Volume per atom of Co2Ni3Cu2 (Cm) as a function of strain along [001] under uniaxial stress

The task for Co2Ni3Cu2 (Cm) is to find the strain along [001] under uniaxial stress that brings its volume per atom to 10.599 Å³, within 0.005 Å³, using PBEsol calculations in the unnamed code. Only -1.6, -0.8, 0, +0.8 and +1.6 % are available as settings for the runs.

Starting point 0 % yields 10.643 Å³. Result too high at this point. It is known that stretching a crystal usually gives it more volume. Following that, -0.8 % was tried and gave 10.619 Å³. A straight line through the last two runs reaches the target near -1.47 %. The nearest available setting is -1.6 %, which gives 10.597 Å³. This meets the tolerance. Search finished.